At which biaxial strain in the (10-10) plane does the mean nearest-neighbour distance of BN (wurtzite) reach 1.534 Å, within 0.002 Å? Calculations with PBEsol in Quantum ESPRESSO 7.5 answer the question. Calculations are available only at -3.6, -2.4, -1.2 and 0 %.

Starting at 0 %, the result is 1.560 Å. The value found up to this point is too high. Stretching a crystal usually moves its atoms apart, so the search moves to -1.2 %, where the result is 1.548 Å.

The last two runs, joined by a straight line, point to about -2.6 %. The nearest setting on offer is -2.4 %. It gives 1.535 Å. The result is within the tolerance, and with that the search is complete after three runs.

For reference, the runs are summarized below in the order in which they were performed.

```
strain (%)  mean nearest-neighbour distance (Å)
0                                         1.560
-1.2                                      1.548
-2.4                                      1.535
```